**Finding the biaxial strain in the (0001) plane that gives MoN2 (P-6m2) a chosen mean nearest-neighbour distance**

The question is which biaxial strain in the (0001) plane brings the mean nearest-neighbour distance of MoN2 (P-6m2) to 1.6131 Å within 0.0005 Å. It is answered by runs with LDA in VASP 6.6.1. Results can be obtained at 0, +0.75, +1.5 and +2.25 % only.

The search starts at 0 %. The result is 1.6095 Å.

So far the value is too low. It is known that stretching a crystal usually moves its atoms apart. This points to +0.75 % as the next setting. The result is 1.6129 Å.

This lies within the tolerance. The search ends after two runs.